# Films with (0001) faces: selection by work function

Among 11 films with (0001) faces, one with a work function of 4.19 eV (tolerance 0.06 eV) is sought. Candidates are calculated one by one using PBE in GPAW.

Earlier calculations give the following values of mean nearest-neighbour distance for the candidates.

| candidate | crystal structure | film | mean nearest-neighbour distance (Å) |
|---|---|---|---|
| WSi2(0001) | P6_222 | 11.1 Å | 2.5079 |
| K(0001) | – | 8 Å, K at the surface | 4.6749 |
| Ti(0001) | hcp | 18.6 Å | 2.8093 |
| Co3Ir2(0001) | – | 10 Å, Ir at the surface | 2.4859 |
| Ag(0001) | hcp | 9.7 Å | 2.9169 |
| GaRu3(0001) | P6_3/mmc | 4.4 Å | 2.5883 |
| Li3Al2(0001) | R-3m | 9.4 Å | 2.6826 |
| TeSe(0001) | – | 8 Å, Se at the surface | 2.5032 |
| Rh2O3(0001) | R-3c | 4.7 Å | 1.9618 |
| Mg6CdPb(0001) | – | 10 Å, Pb at the surface | 3.1169 |
| In3Sn2(0001) | – | 14 Å, Sn at the surface | 3.3268 |

In earlier results for films with (0001) faces, mean nearest-neighbour distances and work functions mostly moved in opposite directions: a larger mean nearest-neighbour distance, a smaller work function. This trend guides the selection here.

First candidate: Mg6CdPb(0001). Calculated work function: 3.70 eV. Below target. The next candidate, Li3Al2(0001), has a smaller mean nearest-neighbour distance of 2.6826 Å and returns 4.17 eV. The search ends here with this crystal. Total: two runs.